Using PET-OMat-S in UPET 0.3.1, I search for the strain along [001] under uniaxial stress at which the density of AgBiO2 (C2/m) equals 7.58 g/cm³, within 0.01 g/cm³. For this question, I am limited to -1.2, 0, +1.2 and +2.4 %.

I begin at +2.4 %, which gives 7.53 g/cm³.

My result is too low at this point. Since stretching a crystal usually lowers its density, the next setting should be +1.2 %. It gives 7.58 g/cm³.

That meets the tolerance, and the search is complete.